# Searching crystals of four elements for a target effective electron mass

We search 13 crystals of four elements for one with an effective electron mass of 1.380 mₑ, within 0.040 mₑ, and calculate each candidate in turn with PBE in Quantum ESPRESSO 7.5. A relaxation with PBEsol provides the crystal structures for these calculations.

For each candidate, we already know the band gap from previous calculations. The table collects these values.

<table>
<tr><th>candidate</th><th>band gap (eV)</th></tr>
<tr><td>CaHgAsI (Pmm2)</td><td>1.2</td></tr>
<tr><td>YScGaN3 (P3m1)</td><td>0.8</td></tr>
<tr><td>HfSi2SnO8 (Immm)</td><td>2.6</td></tr>
<tr><td>LaMg2Te3F (P-6m2)</td><td>1.5</td></tr>
<tr><td>LaScAl2O6 (I-42m)</td><td>3.2</td></tr>
<tr><td>TiRuBi2O6 (R-3)</td><td>0.3</td></tr>
<tr><td>Mg2ZnCdO4 (Amm2)</td><td>1.6</td></tr>
<tr><td>ZrHfPb2O6 (R3m)</td><td>3.1</td></tr>
<tr><td>HfSiGe2O8 (Cmmm)</td><td>2.4</td></tr>
<tr><td>SrBiSbO6 (P312)</td><td>1.8</td></tr>
<tr><td>Ti2GeSnO8 (P-1)</td><td>1.7</td></tr>
<tr><td>ZrHf4SnO12 (I222)</td><td>4.0</td></tr>
<tr><td>LuYAl2O6 (R32)</td><td>5.4</td></tr>
</table>

Earlier results for crystals of four elements suggest a rule of thumb. If the band gap is larger, the effective electron mass is mostly larger as well, and this steers the search.

1. The first candidate is LuYAl2O6, and its effective electron mass comes out as 1.486 mₑ.
2. Too high, so we pick LaScAl2O6, with a smaller band gap of 3.2 eV, and get 1.367 mₑ.

This is the crystal we look for, and no further candidates are needed.